The aim is to locate the strain along [010] under uniaxial stress for which the mean nearest-neighbour distance of YScN2 (C2/m) comes to 2.298 Å within 0.001 Å, using r2SCAN in VASP 6.6.1. The choice is restricted to -4.5, -3, -1.5 and 0 %, since those are the only settings at which runs can be made.

A first calculation at 0 % comes out at 2.302 Å.
At this point the result is too high. We know that stretching a crystal usually moves its atoms apart, so the search moves to -1.5 %, and that run gives 2.298 Å.
So -1.5 % is the answer, giving 2.298 Å, and the search needed two runs.